Which of these 16 crystals that contain germanium has a minimum direct gap of 0.996 eV, within 0.100 eV? We'll check them one by one, using r2SCAN in GPAW. The table below shows the volume per atom for each candidate. We have these from earlier calculations.

| candidate | structure | volume per atom (Å³) |
|---|---|---|
| BaScGeF | P4/nmm | 25.56 |
| TiSi2GeO8 | Immm | 8.88 |
| NaGeI3 | cubic perovskite | 39.92 |
| Si2GeSn | P-4m2 | 24.22 |
| Si2GeN4 | P2_1/m | 11.09 |
| NaAlGe | half-Heusler | 21.06 |
| Os2Ge3 | P-4c2 | 15.43 |
| Hf3Ge3N8 | P-6 | 14.66 |
| Ga2GeS | I-42d | 22.19 |
| SiGe3O8 | C2/m | 8.96 |
| SiGe3O8 | R-3 | 8.30 |
| RbGeIBr2 | P4/mmm | 35.56 |
| Ru2Ge3 | P-4c2 | 15.22 |
| GeTe | P6_3/mmc | 33.22 |
| ZrGeO4 | I-4m2 | 12.35 |
| GeO2 | I4_1/amd | 10.38 |

In crystals that contain germanium, earlier results link the two the other way round. A larger volume per atom mostly means a smaller minimum direct gap. We let that steer the choice.

The first run is NaAlGe, and it gives 0.647 eV. That's below the target. We go for a smaller volume per atom: Os2Ge3, with 15.43 Å³. Result: 1.008 eV. So this is the crystal we were looking for.